**Matching a target band gap within crystals of three elements**

Sought is a crystal among 10 crystals of three elements whose band gap lies within 0.1 eV of 1.4 eV. Calculations use PBEsol in VASP, one candidate after another. All structures come from an earlier relaxation with PBE, a different method. The table gives the known mean atomic mass of the candidates:

| candidate | mean atomic mass (u) |
|---|---|
| Ge2CO6 (C222) | 28 |
| TiCu4S4 (I-42m) | 48 |
| W3TeO12 (Pmmm) | 54 |
| Al3Ga3Fe2 (P2/m) | 50 |
| Y3GaN4 (P3m1) | 49 |
| Fe3W3Sn2 (P-6m2) | 120 |
| In2SbAs (Pmm2) | 107 |
| VMoO5 (I4mm) | 32 |
| Zr2NbN3 (Cmcm) | 53 |
| Cu2SeS (P3m1) | 60 |

For crystals of three elements, earlier results suggest that a higher mean atomic mass mostly comes with a smaller band gap. The candidates are picked with this in mind.

The search begins with Ge2CO6, which gives 3.0 eV. The result lies above the target, so Cu2SeS, whose mean atomic mass is higher at 60 u, is tried. It gives 0.0 eV. Drawing a straight line through the last two results gives a mean atomic mass of about 45 u for the target. Next, then, is TiCu4S4 (48 u), with 1.4 eV. Since this result meets the target within the tolerance, this crystal is the answer.